To find which of 9 crystals of space group P3m1 that contain chlorine reaches a maximum zone-centre phonon frequency without LO shift of 239.3 cm⁻¹ to within 3.0 cm⁻¹, candidates were calculated in turn using MACE-MPA-0 as implemented in MACE 0.3.16.

For each candidate, the volume per atom had already been calculated. These values are as follows.

| candidate | volume per atom (Å³) |
|---|---|
| Hg2AsCl | 31.74 |
| CdHgSbCl | 35.26 |
| CdHgAsCl | 31.46 |
| Cu2AsCl | 19.54 |
| Cd2AsCl | 31.90 |
| Mn2AsCl | 24.61 |
| CdHgPCl | 29.31 |
| NaAuCl2 | 28.85 |
| LiCrAsCl | 18.27 |

The choice was guided by earlier results for crystals of space group P3m1 that contain chlorine, in which a larger volume per atom usually accompanied a lower maximum zone-centre phonon frequency without LO shift.

For CdHgSbCl, the first crystal calculated, the maximum zone-centre phonon frequency without LO shift is 159.6 cm⁻¹. As the value is below the target, Mn2AsCl is chosen next for its smaller volume per atom of 24.61 Å³, and it gives 241.1 cm⁻¹. Its result meets the target of 239.3 cm⁻¹ within the tolerance, which identifies it as the crystal sought.